# Share of F replaced by H at which NaF (rock salt) attains the wanted lattice parameter a

The share of F replaced by H at which the lattice parameter a of NaF (rock salt) reaches 4.727 Å within 0.008 Å is sought. It is determined by PBEsol calculations with Quantum ESPRESSO. Runs are restricted to 0, 25, 50, 75 and 100 %, and no other settings can be used.

At 100 %, a value of 4.785 Å is obtained.

The opening run at the outermost setting gave too high a value. The search was accordingly continued on the only side left, with 75 %, for which 4.732 Å was obtained. This is within the tolerance, and the search ends.